Among 8 elemental crystals, we look for a density of states near the Fermi level of 0.070 states/eV per atom, within 0.010 states/eV per atom, and run rVV10 in Quantum ESPRESSO on one candidate at a time. The following table collects the mean nearest-neighbour distance of the candidates, taken from earlier calculations.

| candidate | structure | mean nearest-neighbour distance (Å) |
|---|---|---|
| Sc | bcc | 3.1656 |
| Na | bcc | 3.5784 |
| Be | hcp | 2.2010 |
| Ge | Pm-3m | 2.7235 |
| Au | fcc | 2.9643 |
| Au | bcc | 2.8869 |
| Pb | bcc | 3.4746 |
| Bi | Pm-3m | 3.2890 |

The search draws on earlier results for elemental crystals, in which the density of states near the Fermi level is mostly higher where the mean nearest-neighbour distance is larger.

The first candidate is Na, and its density of states near the Fermi level comes out as 0.453 states/eV per atom. Too high. The next candidate, Pb, has a smaller mean nearest-neighbour distance (3.4746 Å) and yields 0.623 states/eV per atom. Contrary to the rule of thumb, Pb takes the value further from the target. The mean nearest-neighbour distance alone does not decide the outcome, and we continue. Since the value lies above the target, we choose a smaller mean nearest-neighbour distance and calculate Sc (3.1656 Å), which gives 2.564 states/eV per atom. Against expectation from the mean nearest-neighbour distance, the value for Sc lies further from the target. We carry on with the search. Since the value lies above the target, we choose a smaller mean nearest-neighbour distance and calculate Be (2.2010 Å), which gives 0.068 states/eV per atom. The search therefore ends with this crystal after four runs.